Using UPET 0.3.1 with PET-OMat-S+D3(BJ), I determine at which share of Mo replaced by W the lattice parameter c of MoTeSe (R3m) is 19.5741 Å, to within 0.0200 Å. My calculations are restricted to the settings 0, 33.3, 66.7 and 100 %, so I cannot evaluate any value in between.

Run 1 is at 33.3 %. It gives 19.6832 Å.

This is too high. With only one run, I cannot tell which way to go, so I try 0 % next. It gives 19.5830 Å. This is close enough to 19.5741 Å, so no further run is needed.